For SiO2 (Imma), the minimum direct gap is to be brought to 5.290 eV, within 0.005 eV, by choice of biaxial strain in the (100) plane. Each run is a calculation with PBE in the unnamed plane-wave code. The set of settings for which results can be obtained is limited to -0.8, 0, +0.8 and +1.6 %.

The search begins at 0 %, where the value is 5.386 eV.

The value lies above the target. With only one run, the direction is unknown, so +1.6 % is tried next. It yields 5.292 eV. The tolerance is met, so no further run is needed.